## Which of the crystals of space group P-1 has the wanted volume per atom?

Which of these 16 crystals of space group P-1 has a volume per atom of 15.49 Å³, within 0.70 Å³? To answer that, the candidates were calculated one at a time with PBE in VASP. For each candidate, the mean atomic mass is already known, as listed below.

| candidate | mean atomic mass (u) |
|---|---|
| GeSnTe3 | 114.8 |
| In2S | 87.2 |
| Bi6Te | 197.4 |
| WS2 | 82.7 |
| ZnS | 48.7 |
| Be2Se | 32.3 |
| Pd3PtSe8 | 95.5 |
| W | 183.8 |
| ScPb | 126.1 |
| Tm2GeF2 | 89.7 |
| KRh | 71.0 |
| Hg | 200.6 |
| SbP | 76.4 |
| Mg5Te2 | 53.8 |
| Na3AlO3 | 20.6 |
| Pd2TeSe5 | 91.9 |

For crystals of space group P-1, earlier results suggest a trend: the mean atomic mass and the volume per atom tend to rise together, so those with a higher mean atomic mass mostly have a larger volume per atom. This guides which one to pick. I started with GeSnTe3, which gives 33.17 Å³. Too high, so the next choice is a crystal whose mean atomic mass is lower. That is Na3AlO3, at 20.6 u, and it comes out at 14.02 Å³. The last two results, joined by a straight line, reach the target at a mean atomic mass near 27.8 u. Be2Se is the nearest remaining candidate, at 32.3 u, and comes out at 15.00 Å³. That is close enough to 15.49 Å³, so the search stops with this crystal.